### Screening crystals that contain magnesium for a target elastic constant C13

This example shows how to search 14 crystals that contain magnesium for an elastic constant C13 of 50.3 GPa, to within 2.0 GPa, by calculating the elastic constant C13 of one candidate at a time with MACE-MPA-0 in MACE 0.3.16. Before we begin, it helps to look at the formation energy of each candidate, known from earlier calculations.

<table>
<tr><th>candidate</th><th>formation energy (eV/atom)</th></tr>
<tr><td>Mg2TiGeSe6 (R3)</td><td>-0.7775</td></tr>
<tr><td>Mg2SeS (P3m1)</td><td>-1.3339</td></tr>
<tr><td>Mg2ZnCdO4 (P4mm)</td><td>-1.9921</td></tr>
<tr><td>MgPtO2 (R-3m)</td><td>-1.6153</td></tr>
<tr><td>Mg2PCl (P-6m2)</td><td>-0.9796</td></tr>
<tr><td>Mg2TiSnO6 (R3)</td><td>-2.6463</td></tr>
<tr><td>Mg2TiSiO6 (R3)</td><td>-2.9094</td></tr>
<tr><td>Mg2Zn3CdS6 (P3m1)</td><td>-0.9722</td></tr>
<tr><td>MgTiO3 (R-3)</td><td>-3.1156</td></tr>
<tr><td>MgS (wurtzite)</td><td>-1.4316</td></tr>
<tr><td>Mg4PbBi2P2 (P4/mmm)</td><td>-0.2046</td></tr>
<tr><td>SrLi2MgAsPO8 (P3)</td><td>-2.4872</td></tr>
<tr><td>MgCd2N2 (I4/mmm)</td><td>0.3423</td></tr>
<tr><td>MgAg2SiO4 (I-4)</td><td>-1.8844</td></tr>
</table>

In earlier results for crystals that contain magnesium, the formation energy and the elastic constant C13 mostly move in opposite directions, with a higher formation energy going with a lower elastic constant C13. This tells us which candidate to pick. Our first calculation is for Mg2PCl, and it gives 31.6 GPa. That is too low, so we pick a crystal with a lower formation energy: MgAg2SiO4, whose formation energy is -1.8844 eV/atom. It gives 80.1 GPa. A linear estimate from the last two results suggests a formation energy of about -1.3285 eV/atom. Among those left, Mg2SeS is nearest at -1.3339 eV/atom. Its result is 33.5 GPa. Fitting a straight line to the last two results, we expect the target near a formation energy of -1.5324 eV/atom. We try MgPtO2, the nearest remaining candidate at -1.6153 eV/atom, and get 51.5 GPa. This is within the tolerance, so this crystal is the one we were looking for.